### GaN (wurtzite): biaxial strain in the (0001) plane needed for a given electronic permittivity

Goal: find the biaxial strain in the (0001) plane at which the electronic permittivity of GaN (wurtzite) reaches 5.77, within 0.01. Calculated with PBEsol in Quantum ESPRESSO. Settings are limited to -1.5, -0.75, 0, +0.75 and +1.5 %. Other values cannot be run.

First calculation at +1.5 % gives 5.99. The first run used the setting at one end of the range. Its value was too high. Only settings on one side are left, so +0.75 % is next. It gives 5.92. From a straight line through the last two results: about −0.86 %. Nearest setting, −0.75 %, gives 5.81. By a straight line through the last two points, the target lies at about −1.30 %. The run at −1.5 %, the closest setting available, gives 5.77. That is within the tolerance. We stop here.